# Finding the pressure that gives Zr (hcp) a chosen Fermi velocity

My aim was to find the pressure for which the Fermi velocity of Zr (hcp) comes to 3.391 ×10⁵ m/s with an accuracy of 0.008 ×10⁵ m/s. I did this with PBEsol in VASP 6.6.1. I could only run the calculations at 0, 1.5, 3 and 4.5 GPa.

I began with a run at 0 GPa, which gave 3.340 ×10⁵ m/s. Since I had started at one end of the range and the result was too low, I could only move in one direction. I chose 1.5 GPa next, and it gave 3.388 ×10⁵ m/s. Because this result is within the tolerance of the target, I did not need any further runs.